Identification of a crystal of prescribed electron affinity among films that contain copper

The task is to find, among 13 films that contain copper, one whose electron affinity equals 2.154 eV within 0.100 eV. Each candidate is calculated in turn with the unnamed plane-wave code at the PBEsol level.

Earlier calculations have given the band gap for every candidate. These values are collected below.

```
candidate,crystal structure,film,band gap (eV)
BaSrCu2O3(100),–,"13 Å, Sr at the surface",1.54
In2CuAgS4(100),I-4,11.2 Å,0.99
InCuSe2(11-20),R3m,4.1 Å,1.28
InCuO2(11-20),R-3m,9.9 Å,0.30
InCu3O2(0001),R-3m,6.5 Å,0.87
CuSbS2(100),Pnma,9.0 Å,0.32
CuWO4(001),P2/c,5.0 Å,0.23
Cu2GeSe2S(100),Cmc2_1,17.3 Å,0.30
CuScO2(11-20),P6_3/mmc,4.8 Å,2.03
CuAgI2(11-20),P3m1,8.6 Å,1.55
In2CuAgTe2Se2(100),C2,15.2 Å,0.69
Sr2ZnCu2S2O2(100),I4/mmm,4.0 Å,0.20
SrCu2SiS4(100),I-42m,12.3 Å,1.55
```

Among films that contain copper, those with a larger band gap have mostly been found to have a smaller electron affinity. The choice is guided accordingly.

The first candidate is CuSbS2(100), and its electron affinity comes out as 4.812 eV.

As the value lies above the target, CuAgI2(11-20) is selected, having a larger band gap of 1.55 eV. It gives 3.470 eV.

The value exceeds the target. Next, CuScO2(11-20) is chosen for its larger band gap (2.03 eV), and 2.132 eV is obtained.

The target, 2.154 eV, is met by this crystal, which is therefore the one sought.